The volume per atom of CuAg3Br2Cl2 (R-3m) is to reach 21.07 Å³ within 0.06 Å³. The pressure needed is found by calculations with GFN1-xTB in tblite 0.8.0. Calculations can be run at 0, 1, 2, 3 and 4 GPa and at no other settings.

Run 1 at 3 GPa: 20.90 Å³.

The value so far is too low. Since pressure lowers the volume per atom, the next setting is 1 GPa, which gives 21.49 Å³.

By a straight line through the last two runs, the target lies at about 2.4 GPa. Run at 2 GPa, the nearest available: 21.19 Å³.

The target 21.07 Å³ lies between the results for 2 GPa and 3 GPa, yet both miss the tolerance. The nearest is 2 GPa, at 21.19 Å³. Interpolating linearly gives roughly 2.4 GPa.